Dependence of the lattice parameter c of Li13Sn5 (P-3m1) on pressure

At which pressure does the lattice parameter c of Li13Sn5 (P-3m1) come to 16.582 Å, within 0.050 Å? We answer this with WC calculations in SIESTA. Calculations are available only at 0, 3, 6 and 9 GPa.

The calculation at 0 GPa, the starting point, gives 17.001 Å.

It is known that pressure usually shortens the lattice parameters. As the result was too high, the search moved to 6 GPa and obtained 16.276 Å.

The linear estimate from the last two runs places the target near 3.5 GPa. We run at 3 GPa, the closest available setting, and obtain 16.583 Å.

This result lies within the tolerance, which ends the search after three runs.